To find which of 10 crystals of space group I-4m2 that contain oxygen reaches a density of states near the Fermi level of 0.707 states/eV per atom to within 0.010 states/eV per atom, candidates were calculated in turn using LDA as implemented in VASP 6.6.1.

For all candidates, the mean atomic mass is known beforehand, as shown below.

| candidate | mean atomic mass (u) |
|---|---|
| Li2InFeO4 | 31.07 |
| NbWO4 | 56.79 |
| NbVO4 | 34.64 |
| TiWO4 | 49.28 |
| Li2FeNiO4 | 24.05 |
| TiNbO4 | 34.13 |
| HfWO4 | 71.05 |
| NbSiO4 | 30.83 |
| HfVO4 | 48.90 |
| TiVO4 | 27.13 |

Among crystals of space group I-4m2 that contain oxygen, a higher mean atomic mass has in earlier results mostly gone with a lower density of states near the Fermi level, which served as a guide in choosing the next candidate.

The search begins with NbVO4, which gives 0.624 states/eV per atom.

This is too low, so a crystal with a lower mean atomic mass is taken next: TiVO4, with a mean atomic mass of 27.13 u. It gives 0.512 states/eV per atom.

Against the general tendency, TiVO4 lies further from the target, indicating that other factors besides the mean atomic mass play a part. Since the value falls short of the target, the next candidate is Li2FeNiO4, whose mean atomic mass is lower at 24.05 u. Its result is 0.704 states/eV per atom.

Its result meets the target of 0.707 states/eV per atom within the tolerance, which identifies it as the crystal sought.